Among 13 crystals that contain copper, one is sought whose mean nearest-neighbour distance equals 2.6016 Å to within 0.0200 Å. Candidates are calculated one by one with r2SCAN in GPAW. The mean atomic mass of each candidate is already known and is listed below.

```
candidate	structure	mean atomic mass (u)
Al3Cu4Ru3	Pm	64
Ni2Cu3	C2/m	62
CaCuO2	P4/mmm	34
MgCuO2	P4/mmm	30
CuHg2Bi	Heusler	168
Al5CuPt	Cm	56
CuCl	rock salt	49
NiCuAgSn	Pmm2	87
CsCu4Se3	P4/mmm	78
CuSbF4	R-3m	44
CdCu2PbTe4	I-42m	120
ZnCuS2	P-4m2	48
NbCu3Se2S2	Cmm2	63
```

For crystals that contain copper, earlier results indicate that the mean nearest-neighbour distance is mostly larger where the mean atomic mass is higher. This serves as a guide.

NbCu3Se2S2 is calculated first and gives a mean nearest-neighbour distance of 2.3536 Å.

The result falls short of the target. The next candidate should have a higher mean atomic mass, and NiCuAgSn, at 87 u, is chosen. It yields 2.6499 Å.

By a linear estimate from the last two results, the target corresponds to a mean atomic mass near 83 u. CsCu4Se3, with 78 u, is the closest remaining candidate and gives 2.5948 Å.

The target was 2.6016 Å. This crystal meets it within the tolerance, so the search stops here.